Which of the 11 crystals that contain oxygen reaches a degree of spin polarisation near the Fermi level of 32.67 %, within 3.00 %? The candidates are calculated in turn with LDA, using the unnamed plane-wave code.

For each candidate, the volume per atom has already been calculated. These values are collected in the following table.

```
candidate    structure  volume per atom (Å³)
BaCaRu2O6         Imm2                11.592
BaSrRu2O6         Imm2                11.892
Li2FeNiO4        I-4m2                 7.717
TaVO4             Cmmm                10.562
La2TiMnO6        Fm-3m                10.990
La2MnRuO6        Fm-3m                11.264
TiAlO3             R3c                 9.198
FeO        zinc blende                11.101
ScTiO3            R-3c                10.309
BiFeO3             R3c                10.910
SrGdCuO4          I4mm                11.833
```

For crystals that contain oxygen, earlier results indicate that a larger volume per atom mostly goes with a lower degree of spin polarisation near the Fermi level, and the choice of candidates is guided by this.

1. Starting with BaCaRu2O6, the degree of spin polarisation near the Fermi level is found to be 10.02 %.
2. Too low. We move to a smaller volume per atom and take TaVO4, whose volume per atom is 10.562 Å³. The result is 85.41 %.
3. The last two results indicate, by a linear estimate, a volume per atom of roughly 11.283 Å³. Among those left, La2MnRuO6 with 11.264 Å³ is nearest, and its result is 17.82 %.
4. A straight line through the last two results puts the target at a volume per atom of about 11.110 Å³. Of the remaining candidates, FeO comes nearest (11.101 Å³), and it gives 62.45 %.

The search is therefore concluded without a crystal that meets the target of 32.67 %. On the evidence collected and by the search rule, the volume per atom of the wanted crystal should lie between 11.101 Å³ and 11.264 Å³. No candidate that has not yet been computed lies in this range. Of the crystals examined, La2MnRuO6 came closest, with 17.82 %.